# A crystal with a set maximum zone-centre phonon frequency without LO shift, sought among crystals of space group I-42m that contain selenium

Sought: which of 11 crystals of space group I-42m that contain selenium has a maximum zone-centre phonon frequency without LO shift of 243.04 cm⁻¹, within 8.00 cm⁻¹. The maximum zone-centre phonon frequency without LO shift is calculated with r2SCAN in the unnamed code, one candidate at a time.

For guidance, the already known mean atomic mass of every candidate is tabulated below.

```
candidate	mean atomic mass (u)
CdCu2GeSe4	78.50
Cu2AgAsSe4	78.22
AlAgHg2Se4	106.49
ZnAl2Se4	62.18
Zn2AlAgSe4	72.69
Cu2AgPSe4	72.73
Cu3SbSe4	78.54
Cu2AgSbSe4	84.08
BaNa2SiSe4	65.91
CdCu2SnSe4	84.26
ZnCu2PbSe4	89.44
```

Among crystals of space group I-42m that contain selenium, a higher mean atomic mass has mostly gone with a lower maximum zone-centre phonon frequency without LO shift in earlier results. The choice is guided by this.

BaNa2SiSe4 is calculated first. Its maximum zone-centre phonon frequency without LO shift comes out as 406.97 cm⁻¹. Since the last value exceeds the target, a candidate with a higher mean atomic mass is chosen. ZnCu2PbSe4 (89.44 u) gives 218.68 cm⁻¹. A straight line through the last two points meets the target at a mean atomic mass of about 86.40 u. CdCu2SnSe4 is taken as nearest, at 84.26 u, and gives 228.41 cm⁻¹. The last two results, joined by a straight line, point to a mean atomic mass of about 76.47 u. Nearest among those left is Cu2AgAsSe4 (78.22 u), which gives 239.04 cm⁻¹. The crystal sought has been found.